## Finding the biaxial strain in the (001) plane that gives IrRu3 (Pmm2) a target density of states near the Fermi level

The goal is a density of states near the Fermi level of 0.89 states/eV per atom, within 0.01 states/eV per atom, for IrRu3 (Pmm2), and the setting we vary is the biaxial strain in the (001) plane. All runs use PBEsol in ABINIT. The geometries were taken from an earlier relaxation with PBE. The settings open to us are 0, +1.5, +3 and +4.5 %, and no runs are possible in between.

At 0 %, the first calculation yields 0.85 states/eV per atom. Since the extreme setting we began with gave a value that was too low, the search could only proceed in one direction. Running +1.5 % next gave 0.88 states/eV per atom. This lies within the tolerance of the target, so the search ends here, after two runs.